The aim here is to find the biaxial strain in the (0001) plane for which Ge3N4 (P31c) has a band gap of 2.631 eV, within 0.020 eV, using PBEsol calculations in the unnamed code. Runs are limited to -2.4, -1.6, -0.8 and 0 %, and no intermediate settings are available.

A first calculation is made at 0 % and gives 2.189 eV.

At the extreme setting used first, the value was too low. Settings on one side are therefore the only ones left, and -0.8 % was tried next. It gave 2.355 eV.

The last two results define a straight line that meets the target at about -2.13 %. At -2.4 %, the nearest setting available, the value is 2.633 eV.

With 2.633 eV at -2.4 %, the target is reached, and the search stops after three runs.